Searching for a wanted mean nearest-neighbour distance across crystals that contain sulfur

Which of these 10 crystals that contain sulfur has a mean nearest-neighbour distance of 2.515 Å, to within 0.008 Å? To find out, we calculate the mean nearest-neighbour distance for one candidate at a time, using BLYP+D3(BJ) in SIESTA. We already know the mean atomic mass of every candidate. It is shown in the table below.

```
candidate          mean atomic mass (u)
Mg3TeSeS (Imm2)                      52
Zn3TeSeS (Imm2)                      72
Cd3TeSeS (Imm2)                      96
Mg2Pb3SeS4 (Imm2)                    88
HgS (zinc blende)                   116
In2SeS (R3m)                         85
Ag3PS4 (I-42m)                       60
Ga2SeS (P6_3mc)                      63
MgHg4S5 (I-4m2)                      99
Ga4Se3S (R3m)                        68
```

Earlier results for crystals that contain sulfur show that those with a higher mean atomic mass mostly have a larger mean nearest-neighbour distance as well. We can use this to guide our choice among the candidates.

1. We begin the search with Ag3PS4. The result is 2.264 Å.
2. Too low, so next comes MgHg4S5 with a higher mean atomic mass of 99 u, giving 2.517 Å.

This matches the target of 2.515 Å, so this crystal is the one we were looking for. The search took two runs.